# Tuning the volume per atom of Pd2Pt2Si3Ge (Pm) by biaxial strain in the (001) plane

Target: volume per atom of Pd2Pt2Si3Ge (Pm) at 14.216 Å³ ± 0.030 Å³. Variable: biaxial strain in the (001) plane. Method LDA, program GPAW. Runs are available only at -4.5, -3, -1.5 and 0 %.

Start at 0 %. Result: 14.775 Å³. -1.5 % was chosen next because stretching a crystal usually gives it more volume and the value so far is too high. It gives 14.581 Å³.

Estimate by straight line: -4.3 %. Next run at -4.5 %: 14.234 Å³. The result is close enough to 14.216 Å³. Search ends.